Aim: find the pressure at which AlSb (zinc blende) has a lattice parameter a of 5.976 Å, within 0.010 Å. Calculations with PBE in GPAW 26.7.0. Available settings for the runs: 0, 2, 4 and 8 GPa. No other values can be run.

At 4 GPa the first run gives 6.077 Å. Value too high at this point. Because pressure usually shortens the lattice parameters, the correction points toward 8 GPa. Run at 8 GPa: 5.970 Å. That meets the target 5.976 Å within tolerance. Search stopped after two runs. The interpolated setting for exactly 5.976 Å is about 7.78 GPa.